Strain along [001] under uniaxial stress as a route to a target minimum direct gap in AlGaInAs3 (Pmm2)

This search looks for the strain along [001] under uniaxial stress at which the minimum direct gap of AlGaInAs3 (Pmm2) equals 0.524 eV, to within 0.007 eV. All runs are done with PBEsol in SIESTA 5.4.2. Runs can only be done at -0.75, 0, +0.75 and +1.5 %.

A first run at -0.75 % gives 0.603 eV.
The result of the first run, taken at an end of the available settings, is too high. This leaves the settings on one side only. With +0.75 %, the calculation gives 0.540 eV.
The target is still ahead in the same direction. The next run is at +1.5 %. It gives 0.505 eV.
No available setting meets the target. The neighbouring settings +0.75 % and +1.5 % give results on either side of 0.524 eV, but both miss the tolerance. Closest is +0.75 %, at 0.540 eV. Linear interpolation puts the target at about +1.09 %.